Required strain along [0001] under uniaxial stress for a target transverse strain in Cu2TeSe (P-6m2)

Task: find the strain along [0001] under uniaxial stress at which the transverse strain of Cu2TeSe (P-6m2) reaches -0.6 %, within 0.1 %. Calculations use PBEsol in VASP 6.6.1. The run grid is fixed at -1.6, -0.8, +0.8 and +1.6 %. Points between these settings cannot be run.

Start at -0.8 %. Result: 0.3 %. The last result was too high. The next step follows because a crystal that is stretched in one direction usually shrinks across it. It is +1.6 %, which gives -0.6 %. The result is close enough to -0.6 %. The search ends here, after two runs.